The question is which biaxial strain in the (111) plane brings the mean nearest-neighbour distance of Ge (diamond) to 2.4589 Å, within 0.0008 Å. It is answered by r2SCAN calculations carried out with VASP 6.6.1. Runs are available at -0.75, 0, +0.75 and +1.5 % and at no intermediate or further settings.

The first run, at 0 %, gives 2.4573 Å.

The result so far is too low. Since stretching a crystal usually moves its atoms apart, the next run used +0.75 %, which gave 2.4592 Å.

This meets the target within the tolerance. The search stops here, with two runs made in total.

An interpolation between the runs gives about +0.632 % for exactly 2.4589 Å.